Using CP2K at the PBE level, we search for the pressure at which Li2SbH2Cl (Pm) attains a mean nearest-neighbour distance of 2.06 Å, to within 0.01 Å. The settings considered here are limited to 0, 2.5, 5 and 7.5 GPa.

The first calculation, at 5 GPa, gives 1.97 Å. The result to date is too low. It is established that pressure usually brings the atoms closer together, so the search continues with 0 GPa, for which a value of 2.06 Å is obtained. As this matches 2.06 Å within the tolerance, the procedure is complete after two runs.